The question here is at which biaxial strain in the (010) plane the volume per atom of Nb2B2SO7 (Cm) reaches 10.02 Å³, within 0.02 Å³, and calculations with PET-OMat-S in UPET are used to answer it. The search is confined to the settings -3, -2, -1 and 0 %, since these are the only ones at which a run can be made.

A first calculation at 0 % yields 10.49 Å³. It is known that stretching a crystal usually gives it more volume. With the current value too high, this fixes the side on which the search must continue, and the run with −1 % returned 10.33 Å³.

The last two runs, joined by a straight line, suggest that the target is reached at about −2.9 %. We therefore take −3 %, the nearest setting, and obtain 10.01 Å³. This lies within the tolerance, and the search ends here.